Which of 8 sheets that contain antimony has an electron affinity of 4.407 eV, within 0.030 eV? The electron affinity is calculated for one candidate at a time with PBE+D3 in VASP. The geometries were taken from an earlier relaxation with PBE+D3(BJ).

The band gap of each candidate is known from earlier calculations and is listed below.

```
candidate            form  band gap (eV)
Sb2Se3           3 layers           0.75
BiSbTe2Se        3 layers           0.31
BiSbTe3          3 layers           0.34
BiSb3Te4Se2      2 layers           0.40
Sb4Se3S3         3 layers           0.23
Bi3SbTe6     single layer           0.94
MgSbSe3          3 layers           0.93
Sb2Te3           2 layers           0.40
```

In earlier results for sheets that contain antimony, those with a larger band gap have mostly shown a smaller electron affinity. The search makes use of this. The first calculation, for Sb2Se3, yields 4.226 eV. The value lies below the target, so Sb2Te3, whose band gap of 0.40 eV is smaller, is calculated next, giving 4.236 eV. The result falls short of the target. The next candidate is therefore BiSbTe2Se, whose band gap is smaller at 0.31 eV, and it yields 4.536 eV. A straight line through the last two results puts the target at a band gap of about 0.35 eV. Of the candidates left, BiSbTe3 comes nearest (0.34 eV), and it gives 4.394 eV. With the target of 4.407 eV met within the tolerance, the search ends here, after four runs, with this crystal.